This search looked for a crystal among 10 crystals of space group R3m whose mean nearest-neighbour distance was 2.18 Å to within 0.03 Å. Each candidate was calculated separately with PBE in VASP.

Values of mean atomic mass, available in advance for all candidates, are listed here.

```
candidate    mean atomic mass (u)
AlGa4N5                      37.6
Hf2Ti2CN3                    63.3
GaIn3As2N2                   74.0
ZrSi4C5                      26.4
TaZnSb2                     122.5
GeSn2Pb                     129.3
Mg5Zn3O8                     27.9
Zn7Te5Se2                    89.5
In2Ag                       112.5
Ti3Ta2Nb2N7                  56.4
```

Among crystals of space group R3m, a higher mean atomic mass had mostly gone with a larger mean nearest-neighbour distance in earlier results, and the choice was guided by this. The first candidate was GaIn3As2N2, with a mean nearest-neighbour distance of 2.28 Å. To bring the value down toward the target, Ti3Ta2Nb2N7 was taken next for its lower mean atomic mass of 56.4 u. The result was 2.16 Å. The tolerance was met with this crystal, and the search ended.